**Searching crystals that contain tin for a wanted band gap**

The goal here is to find, among 10 crystals that contain tin, one with a band gap of 1.19 eV, within 0.10 eV. Candidates were calculated one after another with PBE in VASP.

The mean atomic mass of every candidate is already known and is listed below.

```
candidate,structure,mean atomic mass (u)
ZrZn4SiGeSnN8,P1,42.76
KYSn2O6,P4/mmm,46.14
Hf2SiSnO8,Imm2,52.65
ZrSnS4,P-4m2,56.36
CdSnO2,P2_1/m,65.78
AlSn,C2/m,72.85
Sr2SnPbO6,I4/m,59.71
Si5Ge6Sn,Cm,57.91
MgSnB2O6,R-3,26.06
Zn6SnPbO2,Fm-3m,75.02
```

For crystals that contain tin, previous calculations suggest a simple rule: where the mean atomic mass is higher, the band gap is mostly smaller. The next candidate is picked accordingly.

The search begins with CdSnO2, which gives 0.60 eV. Since the value is too low, the next candidate should have a lower mean atomic mass. That is Si5Ge6Sn, at 57.91 u, and it yields 0.29 eV. The result for Si5Ge6Sn moved away from the target, against the rule of thumb, so the mean atomic mass is not all that matters. The search continues. Since the value is too low, the next candidate should have a lower mean atomic mass. That is KYSn2O6, at 46.14 u, and it yields 1.19 eV. That matches the target of 1.19 eV, and the search ends with this crystal.